Calculations with r2SCAN in GPAW 26.7.0 are used to determine the share of Si replaced by Ge at which the shear modulus of Si (I4/mmm) equals 49.73 GPa, within a tolerance of 0.40 GPa. Calculations can be carried out only at the following settings: 0, 37.5, 62.5 and 87.5 %.

The first run, at 37.5 %, gives 48.46 GPa. The value is below the target, and one run alone does not indicate the direction of change. A second run at 0 % gives 50.44 GPa. The search ends without a setting that meets the tolerance. Between the neighbouring settings 0 % and 37.5 % the result passes the target of 49.73 GPa, yet both results lie outside the tolerance. The best available is 0 %, which gives 50.44 GPa, and a straight-line estimate puts the target at about 13 %.